**Searching crystals of space group P6_3mc for a target maximum zone-centre phonon frequency without LO shift**

Which of 9 crystals of space group P6_3mc reaches a maximum zone-centre phonon frequency without LO shift of 390 cm⁻¹, within 20 cm⁻¹? We answer this with PET-MAD-S 1.6 in UPET, calculating one candidate at a time. The table below shows the mean nearest-neighbour distance of each candidate, as found in earlier calculations.

\begin{tabular}{lr}
\hline
candidate & mean nearest-neighbour distance (Å) \\
\hline
ZnTe & 2.643 \\
HgTe & 2.842 \\
NbSiC2 & 1.959 \\
K6HgTe4 & 3.222 \\
ScVSbP & 2.523 \\
CdTe & 2.838 \\
MoSiC2 & 1.923 \\
Hg2SeS & 2.601 \\
CsSnAs & 3.023 \\
\hline
\end{tabular}

Earlier results for crystals of space group P6_3mc show that those with a larger mean nearest-neighbour distance mostly have a lower maximum zone-centre phonon frequency without LO shift. This guides the choice among the candidates.

First, we calculate CsSnAs and obtain 188 cm⁻¹.

To raise the value, the next candidate is ZnTe, with a smaller mean nearest-neighbour distance of 2.643 Å. It gives 196 cm⁻¹.

That is too low, so the next candidate has a smaller mean nearest-neighbour distance: ScVSbP, at 2.523 Å. It gives 390 cm⁻¹.

The result falls within the tolerance of the target, so this crystal is the one sought, found after three runs.